### Which shear strain between [1-100] and [0001] puts the mean nearest-neighbour distance of InCu2Pd2SnBi2 (P3m1) where I want it

Goal: a mean nearest-neighbour distance of 2.6500 Å for InCu2Pd2SnBi2 (P3m1), within 0.0010 Å, by tuning the shear strain between [1-100] and [0001]. Calculations: PBEsol in VASP. The settings open to me are 0, +1.12, +2.25 and +3.38 %, and nothing else.

Run 1 at 0 %: 2.6697 Å. My starting point was already at the end of the range, and the result there was too high. That leaves only one direction to go, so the next run was +2.25 %, which gave 2.6577 Å. The last two runs, joined by a straight line, point to about +3.7 %. The closest I can take is +3.38 %, which gives 2.6503 Å. Good enough: the result is within tolerance, and I made three runs in total.